Which of 13 crystals of space group F-43m has a band gap of 1.11 eV, within 0.10 eV? We calculate the band gap for one candidate at a time with vdW-DF-cx in SIESTA.

The following table lists the mean nearest-neighbour distance for each candidate, taken from earlier calculations.

| candidate | mean nearest-neighbour distance (Å) |
|---|---|
| Zn4SiSnO8 | 1.9001 |
| LaMgTlMoO6 | 2.1141 |
| LiTiAlPd | 2.6535 |
| LiMgAuSn | 2.8913 |
| Mg4SiSnO8 | 1.8951 |
| TaIrWMo | 2.7368 |
| NaLaMgMoO6 | 2.0904 |
| LiZrAlPd | 2.7440 |
| ZnAl4CdO8 | 1.9523 |
| LiMgPtSn | 2.8088 |
| Li2GaRh | 2.5933 |
| ZrZnNi4 | 2.4912 |
| ZrAl2Ru | 2.7441 |

Among crystals of space group F-43m, a larger mean nearest-neighbour distance mostly goes with a smaller band gap, according to earlier results. The search uses this to choose among the candidates. A calculation on TaIrWMo opens the search and returns 0.00 eV. To bring the result up toward the target, we choose a smaller mean nearest-neighbour distance: ZrZnNi4 with 2.4912 Å, giving 0.00 eV. Since the value is too low, the next choice is LaMgTlMoO6, with a smaller mean nearest-neighbour distance of 2.1141 Å. The calculation returns 1.08 eV. This crystal is the one the search looks for, so the search ends here.